The aim here is to find at which pressure the lattice parameter a of ZnSiAs2 (I-42d) comes to 5.5388 Å, within 0.0020 Å. I answer this with PBEsol+D3 calculations in GPAW 26.7.0. Calculations can be carried out only at the following settings: 0, 0.5, 1, 1.5 and 2 GPa.

The initial calculation at 0 GPa resulted in 5.5491 Å. Given that pressure usually shortens the lattice parameters, and that the value so far was too high, the appropriate next setting was 1 GPa. At this setting I found 5.5271 Å.

The last two runs, joined by a straight line, point to about 0.47 GPa. At 0.5 GPa, the closest available setting, I obtained 5.5379 Å. With this value inside the tolerance, I stopped the search after three runs in total.